I want to find the biaxial strain in the (0001) plane at which BaTiO3 (R3m) has a volume per atom of 13.780 Å³, within 0.040 Å³. For this, I run PET-OMat-S calculations in UPET. The protocol allows runs at -1, 0, +1 and +2 % and at no other settings.

At 0 %, the first calculation yields 13.564 Å³. The last run left the value too low. Given that stretching a crystal usually gives it more volume, the next setting should be +1 %. With it I get 13.807 Å³.

This is close enough to 13.780 Å³, so no further run is needed. Interpolating the results, exactly 13.780 Å³ corresponds to about +0.89 %.